This brief seeks the strain along [001] under uniaxial stress that brings the minimum direct gap of ScNbO4 (P2/c) to 5.307 eV within 0.009 eV, using HSE06 in the unnamed code. The available settings are limited to -2, -1, 0, +1 and +2 %.

Starting at 0 % gives 5.227 eV. This is too low, and one run does not show which way to move, so a second run is made at −1 %. It gives 5.268 eV. A straight line through the last two runs reaches the target at about −2.0 %. The nearest available setting is −2 %, which gives 5.309 eV. The result is close enough to the target, and no further runs are needed.